We look for the biaxial strain in the (11-20) plane that gives Cd2TeSe (P3m1) a mean nearest-neighbour distance of 2.707 Å, within 0.001 Å, using PET-MAD-S 1.6 calculations in UPET. Runs can only be set up at the following settings: -1.5, -1, -0.5 and 0 %.

The first run, at -1.5 %, gives 2.691 Å. So far the result is too low, and it is known that stretching a crystal usually moves its atoms apart. The search therefore continues with -1 % and obtains 2.697 Å.

The last two runs, joined by a straight line, point to about -0.17 %. At 0 %, the nearest setting available, the result is 2.707 Å. This result lies within the tolerance, and the search ends here.